Runs in VASP 6.6.1 with PBEsol are used to find the pressure at which the volume per atom of MgSnN2 (P3m1) comes to 13.2 Å³, to within 0.1 Å³. No setting other than 0, 4, 8, 12 and 16 GPa can be run.

The search begins at 16 GPa, which gives 12.7 Å³. So far the result is too low. It is known that pressure lowers the volume per atom. The search therefore moves to 12 GPa, which gives 12.9 Å³. Still short of the target, so the search continues in the same direction to 8 GPa, giving 13.3 Å³. The result is within the tolerance. The search is complete after three runs. By interpolation, the setting for exactly 13.2 Å³ is about 9.00 GPa.